The task is to find, among 11 crystals that contain selenium, a crystal with a mean nearest-neighbour distance of 2.66 Å within 0.01 Å. We calculate one candidate after another with HSE06+D3, using VASP 6.6.1. We already know the mean atomic mass of all candidates, as the following table shows.

| candidate | structure | mean atomic mass (u) |
|---|---|---|
| AlIn3Se4 | P1 | 85.9 |
| H2SeC4N | P2_1/c | 17.9 |
| Sb2Te2Se | C2/m | 115.5 |
| ZrSn3Se8 | P2/m | 89.9 |
| Zr2Sn2SeS7 | P3m1 | 60.3 |
| HfSe2 | CdI2 type | 112.1 |
| Hf2TiSe5S | P3m1 | 92.4 |
| SbAs3Se6 | Pmc2_1 | 82.0 |
| HfSe2 | R-3m | 112.1 |
| MgSc2Se4 | R-3m | 61.4 |
| SnSeS | P3m1 | 76.6 |

Earlier results for crystals that contain selenium show that those with a higher mean atomic mass mostly have a larger mean nearest-neighbour distance. I use this to guide the choice. The search opens with Sb2Te2Se, which gives 2.91 Å. Since the last value is too high, the next candidate is Hf2TiSe5S, with a lower mean atomic mass of 92.4 u. We obtain 2.59 Å. To raise the result, we look for a crystal with a higher mean atomic mass. HfSe2 (CdI2 type), at 112.1 u, gives 2.66 Å. That is close enough to 2.66 Å, and the search ends with this crystal.